The density of states near the Fermi level of crystals that contain molybdenum and the search for a target value

Which of 11 crystals that contain molybdenum has a density of states near the Fermi level of 0.637 states/eV per atom, within 0.030 states/eV per atom? The density of states near the Fermi level is calculated with WC in GPAW, one candidate at a time. Each structure was first relaxed with PBE. The table gives the known mean atomic mass for every candidate.

| candidate | mean atomic mass (u) |
|---|---|
| Mo6SnPb (Pm-3) | 112.70 |
| WMoSi4 (C2/m) | 65.36 |
| MnNi2Mo (P4/mmm) | 67.07 |
| MoSiGe (I4mm) | 65.55 |
| NbMoN2 (P-6m2) | 54.22 |
| TaMoN2 (P-6m2) | 76.23 |
| WMoN2 (P-6m2) | 76.95 |
| TiMoSi4 (F222) | 42.69 |
| Nb2Mo2CN3 (P2/m) | 53.97 |
| Ti2VMoSi4 (Pmm2) | 44.37 |
| Ru4WMo3 (P-6m2) | 109.50 |

Guide: for crystals that contain molybdenum, earlier results show a higher density of states near the Fermi level mostly where the mean atomic mass is higher.

WMoSi4 comes first and yields 0.090 states/eV per atom. The result is too low. Mo6SnPb, with the higher mean atomic mass of 112.70 u, follows and gives 0.623 states/eV per atom. So this crystal is the one sought.